Tuning the Fermi velocity of FeCoNiPd (Pmmm) by changing the strain along [100] under uniaxial stress

Our goal was a Fermi velocity of 3.388 ×10⁵ m/s, within 0.004 ×10⁵ m/s, for FeCoNiPd (Pmmm). The question was which strain along [100] under uniaxial stress gave this, and we found out by calculation with PBEsol in Quantum ESPRESSO. We could only run calculations at -3, -2, -1 and 0 %, so we limited the search to these settings.

We started at 0 % and got 3.355 ×10⁵ m/s. We had started at one end of the range, and the result there was already too low. Because no setting lay further out on that side, the search could only continue in the other direction. The next run used -2 % and returned 3.422 ×10⁵ m/s. A straight line through the last two runs reached the target at about -1.0 %. The nearest setting available was -1 %, which gave 3.386 ×10⁵ m/s. The value lay within the tolerance, and the search was complete after three runs.